Screening crystals with the half-Heusler structure that contain bismuth for a target elastic constant C12

This study searches among 12 crystals with the half-Heusler structure that contain bismuth for one with an elastic constant C12 of 25.32 GPa, to within 3.00 GPa, calculating candidates one by one with PET-OMat-S in UPET 0.3.1. Previous calculations supply the formation energy of all candidates, as shown in the table below.

```
candidate,formation energy (eV/atom)
LiCuBi,-0.01
LaPtBi,-1.02
InAuBi,-0.09
MgMnBi,0.16
HfCoBi,-0.34
VFeBi,0.24
CeCuBi,-0.40
LiSnBi,-0.10
LiCeBi,-0.40
NbFeBi,0.08
TiCoBi,-0.29
LaNiBi,-0.67
```

The search is guided by a trend seen in earlier results for crystals with the half-Heusler structure that contain bismuth, where a higher formation energy mostly comes with a higher elastic constant C12. The search starts with LiCuBi. Its calculated elastic constant C12 is 44.32 GPa. Since the last result is too high, HfCoBi is chosen next for its lower formation energy of -0.34 eV/atom. The calculation gives 58.34 GPa. The result for HfCoBi moved away from the target, contrary to the rule of thumb, so the formation energy is evidently not all that counts. The search continues. As the result exceeds the target, we turn to a crystal with a lower formation energy, namely LaNiBi (-0.67 eV/atom), which yields 24.03 GPa. With a result of 24.03 GPa, LaNiBi meets the target of 25.32 GPa. The search took three runs.